### Determination of the biaxial strain in the (001) plane that gave Si4GeSnN8 (Pm) the wanted effective hole mass

Calculations with GFN1-xTB in tblite were run to find the biaxial strain in the (001) plane that brought the effective hole mass of Si4GeSnN8 (Pm) to 2.32 mₑ within 0.01 mₑ. The available runs covered 0, +0.8, +1.6 and +2.4 %, and nothing in between or beyond.

The starting point was 0 %. The result was 2.43 mₑ.

Since the first run was already at the limit of the range and gave too high a value, the remaining settings all lay in one direction. +0.8 % was selected next. Result: 2.37 mₑ.

By linear estimate from the two latest runs, the target lay near +1.47 %. The next run used +1.6 % and gave 2.32 mₑ.

The tolerance was met, and the search ended here.